Task for Ba2VMnO6 (Pmm2): tune the biaxial strain in the (001) plane until the maximum atomic spin moment hits 2.91 μB, within 0.02 μB. All runs use PBEsol in VASP 6.6.1. The only settings we can calculate are -3, -1.5, 0, +1.5 and +3 %.

The run at 0 % gives 3.18 μB. That is too high, and one run does not show which way to go. A second run at -1.5 % gives 3.03 μB. Drawing a straight line through the last two points puts the target near -2.7 %. At -3 %, the nearest option, we obtain 2.91 μB. That is within the tolerance. The search takes three runs in total.